This search looks for the biaxial strain in the (001) plane at which the volume per atom of Sr2TiNbO6 (I4/m) equals 12.148 Å³ within 0.050 Å³. Each run is a PBEsol calculation in VASP. Only the following settings can be used for a run: -3, -1.5, 0, +1.5 and +3 %.

The first run, at 0 %, gives 12.361 Å³. At this point the result was too high. It is known that stretching a crystal usually gives it more volume, so the next run used -1.5 % and gave 12.115 Å³. This result is close enough to the target of 12.148 Å³, and I end the search after two runs. Exactly 12.148 Å³ would lie at about -1.30 %, interpolated between the runs.